Among 9 crystals of space group R3m, we look for one whose volume per atom equals 30.04 Å³ within 0.50 Å³. SIESTA 5.4.2 calculates the volume per atom at the LDA level for one candidate at a time. The following table gives the mean atomic mass of every candidate.

```
candidate    mean atomic mass (u)
TaSnPbC                     129.7
Ga7As3P4                     59.8
AlIn4Sb3As2                 100.1
Si6GeSn                      45.0
Sc2Cd3O6                     47.6
GeSn9                       114.1
HfSi4Ge4C                    59.3
Zn5Se2S3                     58.1
Pb4Te2SeS                   149.4
```

The choice draws on earlier results for crystals of space group R3m: where the mean atomic mass is higher, the volume per atom is mostly larger as well.

The search begins with Zn5Se2S3. Its volume per atom comes out at 20.23 Å³. The value undershoots, so we select GeSn9, whose mean atomic mass of 114.1 u is higher. This gives 33.12 Å³. From the last two results, a linear estimate gives a mean atomic mass of about 100.7 u. The closest candidate left is AlIn4Sb3As2 (100.1 u), which gives 30.42 Å³. The result lies within the tolerance, so this is the crystal we look for, found after three runs.